SrCl2 (fluorite): finding the biaxial strain in the (001) plane that gives the wanted mean nearest-neighbour distance

We want the mean nearest-neighbour distance of SrCl2 (fluorite) to be 2.9788 Å, give or take 0.0030 Å. The setting we change is the biaxial strain in the (001) plane. Each run is a PBEsol calculation in the unnamed code. The calculations can be done at -2, -1, 0, +1 and +2 %. No other settings are available.

The first run, at 0 %, gives 2.9912 Å.
With the value too high, we look to what we know: stretching a crystal usually moves its atoms apart. This points to -1 %, which gives 2.9772 Å.
The search ends here, after two runs, since this result meets the target within the tolerance.